### Candidates for a target band gap among crystals that contain chlorine

Among 11 crystals that contain chlorine, one with a band gap of 1.25 eV, within 0.20 eV, is sought. Calculations use PBEsol in VASP, one candidate per run.

Candidate formation energies from earlier calculations are tabulated below.

| candidate | formation energy (eV/atom) |
|---|---|
| Rb2ClF (P4/mmm) | -2.23 |
| Ag10P2S8ICl3 (Cm) | -0.28 |
| CsKInAgCl6 (P4_2/mmc) | -1.40 |
| BaFe2P2Cl2 (C2/m) | -0.66 |
| Cr2NClF2 (Pmmm) | -1.40 |
| La2Br3Cl3 (Pm) | -2.35 |
| Cs2LiBiCl6 (P4/mmm) | -1.59 |
| Rb2LuTlCl6 (P4/mmm) | -1.78 |
| NaLiICl (P4/mmm) | -1.56 |
| K2TiCl6 (Fm-3m) | -1.84 |
| Cs4N3Cl3 (Cm) | -0.92 |

For crystals that contain chlorine, earlier results show that those with a higher formation energy mostly have a smaller band gap. The next candidate is chosen on this basis. Candidate 1: K2TiCl6. Result: 2.04 eV. The last value is too high. Moving to a higher formation energy, the next candidate is NaLiICl, with -1.56 eV/atom. It gives 4.19 eV. Contrary to expectation, the result for NaLiICl moved away from the target. This shows that the formation energy does not account for everything. The search continues from here. Since the value exceeds the target, Ag10P2S8ICl3 is chosen next for its higher formation energy of -0.28 eV/atom. Result: 1.23 eV. This crystal meets the target of 1.25 eV within tolerance. The search ends after three runs.